Choice of strain along [111] under uniaxial stress for a set basal-plane lattice thermal conductivity at 300 K of BP (zinc blende)

This entry seeks the strain along [111] under uniaxial stress at which BP (zinc blende) has a basal-plane lattice thermal conductivity at 300 K of 494.76 W/(m K). A deviation of 2.00 W/(m K) is accepted. The runs use PBEsol in GPAW. Runs are available only at the following settings: -1, -0.5, +0.5 and +1 %.

Run one is at -1 %. It gives 514.79 W/(m K). The first setting tried was the outermost one available. The value it produced was too high. Only one direction is left open. The next run uses +0.5 % and returns 495.52 W/(m K). This lies within the tolerance, and the search ends.